Matching a desired band gap within a set of crystals that contain lead

The task is to pick, from 10 crystals that contain lead, a crystal with a band gap of 1.2 eV within 0.1 eV. We calculate the band gap with PBE in GPAW, one candidate at a time. The crystal structures had been relaxed beforehand with PBEsol.

The following table gives the known mean atomic mass for every candidate.

| candidate | structure | mean atomic mass (u) |
|---|---|---|
| PbZrO3 | Pnma | 69 |
| SrCa6Pb | P4/mmm | 67 |
| Sn4Pb6Te6Se3S | C2 | 138 |
| MgPbTeSe | R3m | 110 |
| Si5Ge4Pb3C4 | Pm | 69 |
| Ba3Sn4PbO12 | Pmm2 | 64 |
| Ba2SnPbO6 | Fm-3m | 70 |
| Pb2TeSe | C2/m | 155 |
| SrZr2PbO6 | I-42m | 57 |
| Hf2SiPbO8 | Imm2 | 60 |

Since earlier results for crystals that contain lead show that a higher mean atomic mass mostly goes with a smaller band gap, this trend serves as a guide in the search. For SrZr2PbO6, the first candidate, the result is 3.4 eV. The result is too high. Following the rule of thumb, we pick MgPbTeSe, which has a higher mean atomic mass of 110 u, and obtain 0.4 eV. The result is too low. Following the rule of thumb, we pick Ba2SnPbO6, which has a lower mean atomic mass of 70 u, and obtain 0.0 eV. Here the rule of thumb fails: Ba2SnPbO6 lies further from the target, which shows that the mean atomic mass is not the only factor. Being below the target, this points to a lower mean atomic mass, so we try Hf2SiPbO8 at 60 u. It yields 1.2 eV. It matches the target of 1.2 eV, and the search stops with this crystal.